For Si2Sn (C2/m), we want the strain along [001] under uniaxial stress that gives a volume per atom of 24.568 Å³ within 0.020 Å³. Calculations with MACE-MPA-0 in MACE 0.3.16 settle this. Keep in mind that runs can be done only at -1, 0, +1 and +2 %.

Our first run is at +1 %. It yields 24.671 Å³. Our value is too high. It is known that stretching a crystal usually gives it more volume. Following that, we try 0 % and obtain 24.568 Å³. This result is close enough to 24.568 Å³, so we stop here.